Which strain along [001] under uniaxial stress brings the uniaxial stress of HfV3Si8 (Amm2) to 1.465 GPa, within 0.200 GPa? PBEsol calculations in VASP are made at several settings to find out. Runs are available only at -1.5, -0.75, +0.75 and +1.5 %.

The first run, at -1.5 %, gives -1.893 GPa. So far the value was too low. The next setting, -0.75 %, lies on the side indicated by the fact that more stretching needs more tensile stress. Its result was -0.768 GPa.

A straight line through the last two runs reaches the target at about +0.74 %. The nearest available setting, +0.75 %, gives 0.894 GPa. By a straight line through the two latest values, the target lies at about +1.27 %. At +1.5 %, the nearest setting, the result is 1.411 GPa. This is within the tolerance. The search ends after four runs.

The complete sequence of runs is given in the following table.

| strain (%) | uniaxial stress (GPa) |
|---|---|
| -1.5 | -1.893 |
| -0.75 | -0.768 |
| 0.75 | 0.894 |
| 1.5 | 1.411 |